Calculations with PBE in ABINIT are used, one candidate at a time, to find which of 12 crystals that contain indium reaches a minimum direct gap of 1.14 eV, allowing 0.07 eV. Before these calculations, each structure was relaxed with PBEsol. What is known beforehand is the mean atomic mass of each candidate, as given below.

| candidate | structure | mean atomic mass (u) |
|---|---|---|
| YSc2InN4 | P2/m | 43.7 |
| Al7InN8 | Cm | 26.0 |
| MgZn2In2O6 | R3m | 43.7 |
| AlIn3P4 | R3m | 61.9 |
| InAlSb2 | P3m1 | 96.3 |
| AlInCu2O4 | P2/m | 41.6 |
| GaInCu2O4 | P-3m1 | 47.0 |
| Sc2Al2InN5 | R-3m | 32.9 |
| ScInN2 | P2/m | 46.9 |
| InCuO2 | P6_3/mmc | 52.6 |
| AlInO3 | R3 | 38.0 |
| ScAlIn2N4 | Pm | 44.7 |

Earlier results for crystals that contain indium show that those with a higher mean atomic mass mostly have a smaller minimum direct gap, and this guides the choice of candidates.

Starting with ScAlIn2N4, the calculation gives 1.06 eV. Since the result lies below the target, the next candidate should have a lower mean atomic mass. The crystal YSc2InN4, with 43.7 u, gives 0.78 eV. With YSc2InN4 the value went the wrong way, despite what the mean atomic mass suggested, so more than the mean atomic mass is at work here. Further candidates follow. As the result is too low, the search moves to a lower mean atomic mass and takes AlInO3 (38.0 u), which comes out at 2.61 eV. The last two results, taken on a straight line, point to a mean atomic mass of about 42.6 u, so AlInCu2O4 is chosen, whose mean atomic mass of 41.6 u is closest among those left. It gives 1.14 eV. With this the result falls inside the tolerance, which identifies the crystal that was looked for.